## Screening crystals that contain cobalt for a target transverse speed of sound

This search examines 12 crystals that contain cobalt for a transverse speed of sound of 2.335 km/s, with a tolerance of 0.030 km/s. Each candidate is calculated individually with EAM, using LAMMPS. As a basis for the selection, the table lists the previously known mean atomic mass of each candidate.

| candidate | structure | mean atomic mass (u) |
|---|---|---|
| AlCoAg2 | R-3m | 75.4 |
| Fe2CoCu | P2/m | 58.5 |
| Fe2CoPd | Pmmm | 69.3 |
| Co5Cu | Cm | 59.7 |
| CoCuAg | Imm2 | 76.8 |
| Co3Ag2 | R-3m | 78.5 |
| Fe2Co6Ni6PdPt | I-42m | 69.9 |
| FeCo4Ni | P3m1 | 58.4 |
| CoCu3 | Pmmm | 62.4 |
| CoNiPd2 | P-6m2 | 82.6 |
| Fe3CoNi5Pt3 | Pmmm | 92.1 |
| Ta8Co3Ni | P422 | 140.3 |

Since earlier results for crystals that contain cobalt show a lower transverse speed of sound mostly where the mean atomic mass is higher, the candidates are chosen with this in view.

The first calculation, for Fe2Co6Ni6PdPt, gives 2.447 km/s.

Since the result is too high, the search moves to a higher mean atomic mass. The candidate Co3Ag2, whose mean atomic mass is 78.5 u, gives 2.271 km/s.

Drawing a straight line through the two most recent results, one expects the target at a mean atomic mass of roughly 75.4 u. Among those left, AlCoAg2 (75.4 u) is nearest, and its result is 2.346 km/s.

It is thus the crystal that was sought, and the search ends here.